To find the biaxial strain in the (0001) plane at which the mean nearest-neighbour distance of CsKCl2 (R-3m) comes to 3.2373 Å (within 0.0008 Å), I did a series of PBEsol calculations with VASP. The setup allows runs at -0.5, 0, +0.5 and +1 %, but not at any other setting.

Starting at 0 %, the calculation gave 3.2319 Å. With the current value too low, and given that stretching a crystal usually moves its atoms apart, the sensible next step was +0.5 %. It produced 3.2372 Å. That was close enough, so the search ended after two runs.